# Search over share of P replaced by Sb for a target Poisson's ratio of LaP (rock salt)

Calculations with PBEsol, performed in VASP 6.6.1, were used to establish at which share of P replaced by Sb the Poisson's ratio of LaP (rock salt) came to 0.257 within a tolerance of 0.001. The calculations were restricted to 0, 25, 50, 75 and 100 %, and no other settings were available.

The first run, at 75 %, gave 0.268. Being too high, the result called for a second run, since one run alone did not indicate the direction. At 50 %, the value was 0.261. A linear estimate from the last two runs placed the target near 36 %. The run was made at the closest available setting, 25 %, and gave 0.257. As this was within the tolerance, the search stopped at that point.